## Identification of a crystal with a given effective hole mass from among crystals that contain tin

Using HSE06 in VASP, the effective hole mass is calculated for one candidate after another, in order to find which of 8 crystals that contain tin reaches 0.660 mₑ within 0.020 mₑ. The table below lists the band gap of each candidate, as obtained in earlier calculations.

| candidate | band gap (eV) |
|---|---|
| MgSnBiP (I2_12_12_1) | 0.472 |
| MgSnAsP (I2_12_12_1) | 1.710 |
| MgSnSbP (I2_12_12_1) | 1.082 |
| SnSeS (I2_12_12_1) | 2.705 |
| Sn4TeSeS6 (R3m) | 1.076 |
| ScTaSn2O6 (Fm-3m) | 2.767 |
| BeAg2SnS4 (I-4) | 2.179 |
| Be2SiSnSb4 (I-4) | 0.538 |

Among crystals that contain tin, a larger band gap has in earlier results mostly gone with a larger effective hole mass, and the search is guided accordingly. For MgSnBiP, the first candidate, the calculation gives 0.116 mₑ. The value is too low. Taking BeAg2SnS4 next, whose band gap is 2.179 eV and thus larger, gives 0.672 mₑ. This lies within the tolerance, and the crystal is accordingly the one sought.